**Finding the strain along [11-20] under uniaxial stress at which HfSnPb2O6 (R3m) reaches the wanted mean nearest-neighbour distance**

The task is to find the strain along [11-20] under uniaxial stress giving HfSnPb2O6 (R3m) a mean nearest-neighbour distance of 2.125 Å, to within 0.001 Å. Runs are done with PBE in VASP 6.6.1. Only the settings -4.5, -3, -1.5 and 0 % are available for runs.

At 0 %, the first run gives 2.138 Å. The value so far is too high. Since stretching a crystal usually moves its atoms apart, the next run used -1.5 %, which gave 2.134 Å. A linear estimate from the last two runs puts the target near -4.9 %. We run at -4.5 %, the closest available setting, and get 2.125 Å. The target, 2.125 Å, is met within tolerance. Search complete.

Runs to date, in order of execution:

| strain (%) | mean nearest-neighbour distance (Å) |
|---|---|
| 0 | 2.138 |
| -1.5 | 2.134 |
| -4.5 | 2.125 |